# Selecting from films with (110) faces that contain nickel by work function

Among 10 films with (110) faces that contain nickel, the search looks for a work function of 4.471 eV, within 0.030 eV. Each candidate receives its own calculation with PBE in GPAW.

Earlier calculations give the mean nearest-neighbour distance of each candidate, as the following table lists.

```
candidate       crystal structure    film  mean nearest-neighbour distance (Å)
Cs2Ni3Se4(110)               Fmmm   8.1 Å                               2.5948
TaAlNiRu(110)                P4mm   8.6 Å                               2.5376
CoNiSi4(110)             I4_1/amd   5.7 Å                               2.3158
MnInNi2(110)              Heusler   6.4 Å                               2.5402
Ni2SiGe(110)                 Pmm2   4.6 Å                               2.3497
Ni4Mo(110)                   I4/m   8.1 Å                               2.4697
Hf2NiRu(110)              Heusler   9.1 Å                               2.6929
FeCoNi2B2(110)               Fmm2   7.3 Å                               2.0346
NiCuRu(110)                  I4mm   3.7 Å                               2.4129
NiSi2(110)               fluorite  11.5 Å                               2.3247
```

Among films with (110) faces that contain nickel, a larger mean nearest-neighbour distance mostly goes with a smaller work function, according to earlier results. The search uses this to choose candidates.

Ni2SiGe(110) comes first and gives 4.752 eV. The result exceeds the target. The search moves to a larger mean nearest-neighbour distance and takes Ni4Mo(110) (2.4697 Å), which gives 4.571 eV. A straight line through the last two results puts the target at a mean nearest-neighbour distance of about 2.5360 Å. Among the remaining candidates, TaAlNiRu(110) comes nearest (2.5376 Å) and gives 4.419 eV. The search ends without a match. The results so far and the rule that guides the search place the wanted crystal at a mean nearest-neighbour distance between 2.4697 Å and 2.5376 Å, but no untried candidate falls in that range. The closest result belongs to TaAlNiRu(110), at 4.419 eV.